My aim is a crystal among 12 films with (001) faces with an electron affinity of 2.7 eV, give or take 0.1 eV. I run PBE calculations in VASP for one candidate after another.

Here are the known values of the band gap for the candidates, taken from earlier calculations.

| candidate | crystal structure | film | band gap (eV) |
|---|---|---|---|
| CsCl(001) | rock salt | 7.1 Å | 4.6 |
| SnF2(001) | P4_12_12 | 6.3 Å | 2.8 |
| Rb2KF3(001) | – | 8 Å, Rb at the surface | 4.7 |
| CsClO4(001) | F-43m | 16.2 Å | 5.2 |
| KF(001) | rock salt | 13.6 Å | 5.2 |
| RbF(001) | rock salt | 17.2 Å | 4.9 |
| TlCl(001) | rock salt | 16.3 Å | 2.7 |
| NaVO3(001) | C2/c | 11.2 Å | 2.9 |
| SnTe(001) | rock salt | 19.2 Å | 0.4 |
| KNa2F3(001) | – | 8 Å, Na at the surface | 4.7 |
| Ta3N5(001) | Cmcm | 15.5 Å | 1.2 |
| Al2Ga2SiO8(001) | C2/m | 7.5 Å | 1.5 |

To choose the next candidate, I relied on earlier results for films with (001) faces: in these, a larger band gap mostly comes with a smaller electron affinity.

The first candidate is Rb2KF3(001), with an electron affinity of 0.7 eV.

The value is too low. So the next pick is TlCl(001), whose band gap is smaller, at 2.7 eV. It gives 2.8 eV.

With this result, I have found the crystal I was looking for, after two runs.